At which pressure does the elastic constant C12 of HfO2 (P4_2/nmc) come to 243 GPa, within 2 GPa? We answered this with PET-OMAD-S calculations in UPET. Only 0, 2.5, 5 and 7.5 GPa are available as settings for the runs.

The run at 2.5 GPa gives 227 GPa. Since the result is too low, we tried 0 GPa to see the trend. It gives 216 GPa.

A straight line through the last two runs reaches the target at about 6.1 GPa. The nearest available setting is 5 GPa, which gives 244 GPa. The result is close enough to 243 GPa, so no further runs were needed.